Among 10 indium-doped crystals that contain phosphorus, we look for a change in volume per atom of 1.47 %, with a tolerance of 0.09 %. The change in volume per atom is calculated with PET-OMat-S in UPET, one crystal after another. The table below lists the distance to the site's neighbours of each candidate, taken from earlier calculations.

<table>
<tr><th>candidate</th><th>crystal structure</th><th>defect</th><th>mean distance to neighbours (Å)</th></tr>
<tr><td>GaAlP2</td><td>I-42d</td><td>In-doped, cell of 32 atoms</td><td>2.527</td></tr>
<tr><td>BP</td><td>zinc blende</td><td>In-doped, cell of 54 atoms</td><td>2.326</td></tr>
<tr><td>NiSi3P4</td><td>I-42m</td><td>In-doped, cell of 32 atoms</td><td>2.506</td></tr>
<tr><td>Cd2Sn2Sb3P</td><td>C2</td><td>In-doped, cell of 32 atoms</td><td>2.786</td></tr>
<tr><td>Al2AsP</td><td>P3m1</td><td>In-doped, cell of 36 atoms</td><td>2.587</td></tr>
<tr><td>AlGa2P3</td><td>P3m1</td><td>In-doped, cell of 48 atoms</td><td>2.522</td></tr>
<tr><td>Cd2Sn2AsP3</td><td>C2</td><td>In-doped, cell of 32 atoms</td><td>2.633</td></tr>
<tr><td>CdGeP2</td><td>R3m</td><td>In-doped, cell of 28 atoms</td><td>2.635</td></tr>
<tr><td>MgCdSn2P4</td><td>I-4</td><td>In-doped, cell of 32 atoms</td><td>2.605</td></tr>
<tr><td>Al5As4P</td><td>R3m</td><td>In-doped, cell of 30 atoms</td><td>2.626</td></tr>
</table>

In earlier results for indium-doped crystals that contain phosphorus, a larger distance to the site's neighbours usually came with a smaller change in volume per atom. The search makes use of this.

We start with In-doped Al2AsP, which gives 1.24 %. That falls short. A crystal with a smaller distance to the site's neighbours is next, namely In-doped GaAlP2 at 2.527 Å, giving 1.47 %. So this is the crystal that matches the target of 1.47 %, and the search ends.